Searching crystals that contain zinc for a wanted bulk modulus

We looked for a crystal with a bulk modulus of 32.9 GPa, give or take 2.0 GPa, among 11 crystals that contain zinc. Candidates were calculated one by one with PBEsol in VASP 6.6.1. Here is the volume per atom for each candidate, taken from earlier calculations.

```
candidate    structure  volume per atom (Å³)
Mg3ZnSeS3        Pm-3m                  17.7
ZnCdO2             R3m                  13.9
ZnBeS2           I-42d                  16.5
Zn3HgSe2S2        Pmm2                  22.2
ZrZn3       Cu3Au type                  16.1
Na2Zn3Te4        P-43m                  29.6
ZnO           wurtzite                  11.9
MgZn            P4/mmm                  17.2
Zn2Cd2TeS3         R3m                  23.9
Mg3ZnS4          P-43m                  21.7
MgZn3Se4         P-4m2                  23.3
```

In earlier results for crystals that contain zinc, the ones with a larger volume per atom have mostly had a lower bulk modulus. We use this to pick the next candidate.

A first calculation for Mg3ZnS4 gives a bulk modulus of 63.0 GPa. Since that is too high, we pick Zn2Cd2TeS3, whose volume per atom is larger at 23.9 Å³. Its result is 59.0 GPa. The result is above the target, so the next candidate should have a larger volume per atom. Na2Zn3Te4, with 29.6 Å³, comes out at 33.1 GPa. So this is the crystal we were looking for.